Which of 11 sheets that contain tellurium has a density of states near the Fermi level of 0.168 states/eV per atom, within 0.010 states/eV per atom? The density of states near the Fermi level is calculated for one candidate at a time, with r2SCAN+D3(BJ) in GPAW. For each candidate, the mean nearest-neighbour distance is already available from earlier calculations.

| candidate | form | mean nearest-neighbour distance (Å) |
|---|---|---|
| CuTe | single layer | 2.5848 |
| PdPtTeS | 4 layers | 2.4643 |
| WMoTe4 | 2 layers | 2.7329 |
| As2TeC2 | 2 layers | 2.0618 |
| HfTiTe2Se2 | single layer | 2.6560 |
| Ti2PTe2 | parallel, Te over P | 2.5911 |
| HfTe2 | 2 layers | 2.8809 |
| SnTeS | single layer | 2.7223 |
| CdSnTeSe | 3 layers | 2.7541 |
| NbWTe2S2 | 2 layers | 2.5223 |
| GeTeSe | 2 layers | 2.6452 |

Earlier results indicate that, for sheets that contain tellurium, the density of states near the Fermi level is mostly lower where the mean nearest-neighbour distance is larger. The choice of candidates follows this pattern.

Calculating SnTeS first gives a density of states near the Fermi level of 0.283 states/eV per atom. This is too high, so a crystal with a larger mean nearest-neighbour distance is tried next: HfTe2, whose mean nearest-neighbour distance is 2.8809 Å. It gives 0.167 states/eV per atom. This crystal is the one that was looked for, and the search ends here.